At which biaxial strain in the (110) plane does the strain normal to the plane of C (diamond) reach -0.21 %, within 0.02 %? This question is answered by calculations with LCBOP in LAMMPS 22 Jul 2025. Calculations can be carried out only at the following settings: -3, -1.5, +1.5 and +3 %.

The first run, at +1.5 %, gives -0.15 %.

The value obtained so far is too high. Since a crystal that is stretched in a plane usually gets thinner across it, the next run uses +3 %, which gives -0.21 %.

This result lies within the tolerance of the target, and the search ends here.